The task is to find, among 11 crystals of space group R3 that contain oxygen, one whose minimum direct gap is 3.81 eV to within 0.10 eV. Each candidate is calculated separately with G0W0@PBE in VASP. These calculations use structures that had already been relaxed with PBE. The mean atomic mass of every candidate is already known and is listed below.

| candidate | mean atomic mass (u) |
|---|---|
| Sc2GaInO6 | 37.0 |
| Sc2AlBiO6 | 42.2 |
| Li2GeTeO6 | 31.0 |
| TaNbCu2O6 | 49.7 |
| LaScAlBiO6 | 51.6 |
| MgZnSiGeO6 | 28.6 |
| Y3ScO6 | 40.8 |
| Mg2TiSiO6 | 22.1 |
| Mg2HfSiO6 | 35.1 |
| MgCdSn2O6 | 47.0 |
| AlGa3O6 | 33.2 |

The choice is guided by earlier results for crystals of space group R3 that contain oxygen, in which a higher mean atomic mass mostly comes with a smaller minimum direct gap. The first candidate is Mg2TiSiO6, with a minimum direct gap of 5.76 eV. To bring the value down, we pick a crystal whose mean atomic mass is higher: AlGa3O6, at 33.2 u. The result is 5.07 eV. The result is above the target. We therefore turn to a crystal with a higher mean atomic mass, namely Y3ScO6 (40.8 u), and obtain 6.24 eV. With Y3ScO6, the value moved away from the target instead of towards it. This shows that the mean atomic mass does not settle the matter alone, and the search continues. Since the value is too high, we choose LaScAlBiO6, whose mean atomic mass is higher, at 51.6 u. Its result is 3.76 eV. No further crystals need to be checked, since this one is within the tolerance of the target.